The task is to find, among 11 crystals of three elements, one whose minimum direct gap equals 7.069 eV within 0.200 eV. Calculations with PBE0 in VASP are done one candidate at a time. The crystal structures had been relaxed beforehand with PBEsol. The mean atomic mass requires no new calculation. The table shows it for every candidate.

| candidate | structure | mean atomic mass (u) |
|---|---|---|
| Al2GaSb3 | I-4m2 | 81 |
| AlBO3 | R-3c | 17 |
| SrCdF4 | P4/nmm | 46 |
| CsLiS | P4/nmm | 57 |
| VInO4 | I4_1/a | 38 |
| Li3BiSe3 | R3c | 67 |
| Ge2TeSe | R3m | 88 |
| GaInSb2 | P3m1 | 107 |
| Mg2GeO4 | spinel | 26 |
| SiSn3O8 | Cmmm | 43 |
| ScBO3 | R-3c | 21 |

The choice is guided by a trend. For crystals of three elements, those with a higher mean atomic mass mostly show a smaller minimum direct gap. A first calculation, for VInO4, gives a minimum direct gap of 3.999 eV. The result lies below the target. We therefore turn to a crystal with a lower mean atomic mass: AlBO3, at 17 u. Its value is 8.777 eV. On a linear estimate, the target corresponds to a mean atomic mass of about 25 u. The nearest remaining candidate is Mg2GeO4, with a mean atomic mass of 26 u. It yields 5.881 eV. A straight line through the two latest results suggests a mean atomic mass of about 22 u. Since ScBO3 lies nearest, at 21 u, it is calculated next. The value is 7.131 eV. The search is complete after four runs. This is the crystal sought.